### In2Ge2O7 (Fd-3m): search over biaxial strain in the (001) plane for a target strain normal to the plane

Target for In2Ge2O7 (Fd-3m): a strain normal to the plane of -0.7 %, within 0.1 %. I change the biaxial strain in the (001) plane and calculate each setting with LDA in Quantum ESPRESSO. My runs have to be done at one of -2, -1, +1 and +2 %.

The first run, at -2 %, gives 1.3 %.

The current value is too high, and a crystal that is stretched in a plane usually gets thinner across it. That points me to -1 %, which came out at 0.6 %.

The last two runs, joined by a straight line, point to about +0.9 %. The closest I can take is +1 %, which gives -0.7 %.

That matches -0.7 % within tolerance. Done.